The task is to determine at which strain along [010] under uniaxial stress the density of Cu3Au3Sn2 (Amm2) comes to 12.174 g/cm³ within 0.004 g/cm³. Each run is a PET-OMat-S calculation in UPET. We are restricted to the settings -4.5, -3, -1.5 and 0 %, and no other runs can be performed.

A first calculation at 0 % yields 12.078 g/cm³. At this stage the value is too low. It is known that stretching a crystal usually lowers its density, and so the setting -3 % should bring the value closer to the target. The run gives 12.162 g/cm³. Since the last step helped but fell short, we go on to -4.5 %, which gives 12.171 g/cm³. This falls within the tolerance, and with it the search ends after three runs in all.